**Finding the pressure that gives CuPd2Sn (P4/mmm) a target density**

Here I determine, with HSE06 calculations in the unnamed code, the pressure at which CuPd2Sn (P4/mmm) has a density of 10.812 g/cm³ within 0.030 g/cm³. My calculations cover 0, 2, 4 and 6 GPa and nothing else.

The first run, at 0 GPa, gives 10.616 g/cm³. The value so far is too low. Since pressure raises the density, I moved to 2 GPa, which gave 10.758 g/cm³.

That moved in the right direction but fell short, so the next run is at 6 GPa, further on, with 11.022 g/cm³. I next take 4 GPa, between 2 GPa and 6 GPa, since the target lies between their results. This gives 10.894 g/cm³. No setting meets the tolerance. The target of 10.812 g/cm³ lies between the results for 2 GPa and 4 GPa, which are neighbours, but neither is close enough. The closest is 2 GPa with 10.758 g/cm³, and a straight line between the two results reaches the target at about 2.8 GPa.